This section finds the isotropic strain at which the energy above the undeformed crystal of CuI (zinc blende) comes to 19 meV/atom, within 1 meV/atom, using calculations with r2SCAN in the unnamed plane-wave code. Calculations are available only at +0.5, +1, +1.5, +2, +2.5 and +3 %.

The first run, at +1.5 %, gives 7 meV/atom.

The value found up to this point is too low. The energy rises as the crystal is deformed further, so the search moves to +2.5 %, where the result is 19 meV/atom.

The result is within the tolerance, and with that the search is complete after two runs.